Which of these 9 crystals that contain selenium has a formation energy of -0.457 eV/atom? We accept anything within 0.030 eV/atom and check candidates one by one with PBE+D3(BJ) calculations in the unnamed plane-wave code.

Here is the volume per atom for each candidate, known from earlier calculations:

```
candidate    structure  volume per atom (Å³)
In3BiTe5Se          Cm                29.969
MoSnTe2Se2       P-6m2                24.001
Zr2TeSeS2         P3m1                24.133
Sn3Se4S2          C2/m                24.612
NbPtSe2S2         P3m1                19.404
Sb4Te3Se3           Pm                29.487
In2SeS            P3m1                27.926
AlGa2In3Se6         Cm                24.223
NbW3Se2S6         P3m1                18.255
```

Earlier results for crystals that contain selenium show that those with a larger volume per atom mostly have a higher formation energy, and we use this to guide the choice. Starting with MoSnTe2Se2, the formation energy is -0.279 eV/atom. The result exceeds the target. The next choice, NbPtSe2S2, has a smaller volume per atom of 19.404 Å³ and gives -0.470 eV/atom. That settles it: this is the crystal we were looking for, found after two runs.